**Locating a desired value of bulk modulus among crystals of three elements**

Which of 10 crystals of three elements comes to a bulk modulus of 253 GPa, within 9 GPa, was determined through successive PBE calculations in Quantum ESPRESSO 7.5, one candidate per run. The candidates and their volume per atom, as known from earlier calculations, are set out below.

```
candidate     structure  volume per atom (Å³)
Ta3NbC4           Pm-3m                  11.2
Ga2InSb3           P3m1                  32.1
Na4HCl3           Pm-3m                  21.9
ZrSiSe           P4/nmm                  18.7
NaLiS      half-Heusler                  20.0
Zr2HfN3           P-3m1                  12.0
Mg3ZnO4           Pm-3m                   9.8
Hf4C3N            Pm-3m                  12.4
Si2GeC            P-4m2                  15.3
SiSb2O7          P6_3/m                  15.2
```

Among crystals of three elements, a larger volume per atom has in earlier results mostly gone with a lower bulk modulus, which served as a guide in choosing the next candidate. The initial candidate, Ta3NbC4, has a calculated bulk modulus of 320 GPa. The result lies above the target, and the search moves to a larger volume per atom. For Si2GeC (15.3 Å³) the calculation yields 114 GPa. According to a linear estimate, the target corresponds to a volume per atom of about 12.5 Å³. The candidate closest to this among those left is Hf4C3N (12.4 Å³), with a result of 249 GPa. Its result meets the target of 253 GPa within the tolerance, which identifies it as the crystal sought.